Which of these 11 crystals that contain cadmium reaches a minimum direct gap of 2.630 eV, within 0.060 eV? We find out by running PBE0@PBE in GPAW 26.7.0 on one candidate after another. The geometries come from an earlier relaxation with PBE.

The mean atomic mass is already known for every candidate, as listed below.

| candidate | structure | mean atomic mass (u) |
|---|---|---|
| MgCdTe2 | R3m | 97.98 |
| CdS | zinc blende | 72.23 |
| CdSe | wurtzite | 95.69 |
| Cd8Te3Se3S2 | Pm | 98.94 |
| CaCd2As2 | P-3m1 | 82.95 |
| CdZnS2 | P3m1 | 60.48 |
| ZnCd2Te2S | Cm | 96.24 |
| CdSn2O3 | C2/m | 66.30 |
| MgCd2SnO4 | Pmm2 | 53.98 |
| CdSnO3 | Pnma | 55.82 |
| MgZnCd2Se2S2 | Fmm2 | 67.07 |

For crystals that contain cadmium, earlier results suggest a simple rule: a higher mean atomic mass mostly means a smaller minimum direct gap. We follow it here. The first candidate, Cd8Te3Se3S2, comes out at 1.533 eV. Below the target, so we choose MgZnCd2Se2S2, whose mean atomic mass of 67.07 u is lower, and obtain 2.829 eV. A straight line through the last two results puts the target at a mean atomic mass of about 71.96 u. Of those left, CdS comes nearest (72.23 u), and it gives 2.638 eV. That does it: CdS gives 2.638 eV, within tolerance, after three runs.